The question is at which pressure the volume per atom of P (Cmce) reaches 17.287 Å³, within 0.050 Å³. I answered it with LDA calculations in SIESTA. The setup allows runs at 0, 0.5, 1 and 2 GPa and at no other settings.

At 1 GPa, the first run gives 16.769 Å³. The value so far is too low. Since pressure lowers the volume per atom, the next run was 0.5 GPa, which gave 17.022 Å³.

Drawing a straight line through the last two results puts the target near −0.02 GPa. I ran the nearest setting, 0 GPa, and got 17.308 Å³. This lies within the tolerance of the target, which ends the search.